Selection by minimum direct gap within films that contain germanium

The aim of this search is to find which of 11 films that contain germanium has a minimum direct gap of 0.680 eV, within 0.050 eV. The minimum direct gap is calculated for one candidate at a time with LDA in SIESTA.

Earlier calculations give the following values of the mean nearest-neighbour distance for the candidates.

| candidate | crystal structure | film | mean nearest-neighbour distance (Å) |
|---|---|---|---|
| MgGeAs2(110) | I-42d | 4.2 Å | 2.40 |
| GeSn2C(11-20) | P3m1 | 7.9 Å | 2.27 |
| BeGeAs2(11-20) | R3m | 3.8 Å | 2.24 |
| GeTe(11-20) | R3m | 12.7 Å | 2.80 |
| MgGeO3(001) | Pnma | 9.9 Å | 1.90 |
| Ge2PbTe3(11-20) | – | 13 Å, Pb at the surface | 2.89 |
| Ge5S4O6(0001) | – | 10 Å, S at the surface | 1.89 |
| GeSnO4(010) | Cmmm | 10.0 Å | 1.94 |
| CdGe2Te3(11-20) | – | 13 Å, Cd at the surface | 2.78 |
| GeSnTeSe(11-20) | R3m | 6.3 Å | 2.66 |
| VGe2Sb(11-20) | R3m | 3.6 Å | 2.41 |

Earlier results for films that contain germanium show that those with a larger mean nearest-neighbour distance mostly have a smaller minimum direct gap, and this guides the choice of candidates.

The search started from MgGeAs2(110), for which the calculated minimum direct gap is 1.138 eV. Since the value exceeds the target, the next candidate was chosen with a larger mean nearest-neighbour distance. This is CdGe2Te3(11-20), at 2.78 Å, and the result was 0.880 eV. As the value is too high, the search moved to a larger mean nearest-neighbour distance, taking Ge2PbTe3(11-20) (2.89 Å). The outcome was 0.454 eV. A linear estimate from the last two results suggests a mean nearest-neighbour distance of roughly 2.83 Å. The closest remaining candidate is GeTe(11-20), with 2.80 Å, whose calculation yielded 0.686 eV. This crystal meets the requirement, and the search is accordingly closed.